### Selecting crystals of space group Ama2 by their formation energy

We sought the crystal among 12 crystals of space group Ama2 whose formation energy is −0.61 eV/atom, within 0.04 eV/atom. The formation energy was calculated for one candidate at a time with PBEsol in VASP 6.6.1.

Previous calculations give the mean nearest-neighbour distance of all candidates. They are summarised in the table that follows.

| candidate | mean nearest-neighbour distance (Å) |
|---|---|
| ZnCdSiTe4 | 2.582 |
| CdCu2GeTe4 | 2.596 |
| CdCu2SnTe4 | 2.621 |
| Al2Ga2SbAs2P | 2.446 |
| MgGa2SiAs4 | 2.405 |
| Cu2HgGeTe4 | 2.574 |
| Ta3CN2 | 2.085 |
| ZrZnCu2Se4 | 2.403 |
| AlCuTe2 | 2.555 |
| ZnCu2GeTe4 | 2.555 |
| Mg2AlAgS4 | 2.325 |
| CdCu2SiTe4 | 2.584 |

The search is guided by a trend seen in earlier results for crystals of space group Ama2. In these, a larger mean nearest-neighbour distance is mostly accompanied by a higher formation energy.

The first calculation, for CdCu2SiTe4, gave −0.11 eV/atom. The last result exceeded the target. We therefore moved to a smaller mean nearest-neighbour distance and calculated ZrZnCu2Se4 (2.403 Å), obtaining −0.63 eV/atom. It is therefore the crystal that was looked for. The search required two runs.